This entry records the search for a crystal, among 10 sheets that contain titanium, with a work function of 5.63 eV, within 0.03 eV. The work function is calculated with PBE in VASP, one candidate at a time. For each candidate, the mean nearest-neighbour distance is available from earlier work and appears in the table below.

```
candidate    mean nearest-neighbour distance (Å)
ZrTiV2S8                                   2.403
Hf2TiTe3Se3                                2.697
TiSnPTe2                                   2.715
HfTiTe2Se2                                 2.669
Ti2SeS3                                    2.434
Ti2Cr2SeS5                                 2.403
HfTiSe3S                                   2.544
ZrTiPTe2                                   2.669
ZrHfTiSe6                                  2.617
HfTiSe2S2                                  2.509
```

In earlier results for sheets that contain titanium, those with a larger mean nearest-neighbour distance have, for the most part, a smaller work function. The selection of candidates takes this into account.

The search begins with HfTiSe2S2, for which the calculated work function is 5.52 eV.

With the value too low, Ti2SeS3 is chosen next for its smaller mean nearest-neighbour distance of 2.434 Å. The calculation returns 5.61 eV.

This is close enough to the target of 5.63 eV, and the search concludes with this crystal after two runs.